Find the biaxial strain in the (001) plane that brings the maximum zone-centre phonon frequency without LO shift of Sn (I4_1/amd) to 108.30 cm⁻¹ within 2.00 cm⁻¹. Calculations use r2SCAN in the unnamed plane-wave code. Restrict the search to 0, +1.5, +3 and +4.5 %, since these are the only settings at which runs can be carried out.

The first run, at +1.5 %, gives 115.41 cm⁻¹. This is too high, and one run does not show which way to go, so a second run is made at +4.5 %. It gives 92.67 cm⁻¹. A linear estimate from the last two runs puts the target near +2.4 %. We take the closest setting, +3 %, and obtain 104.08 cm⁻¹. No setting meets the tolerance. The neighbouring settings +1.5 % and +3 % give results either side of the target of 108.30 cm⁻¹, but neither lies close enough. The nearer is +3 %, with 104.08 cm⁻¹, and a straight line between the two results reaches 108.30 cm⁻¹ at about +2.4 %.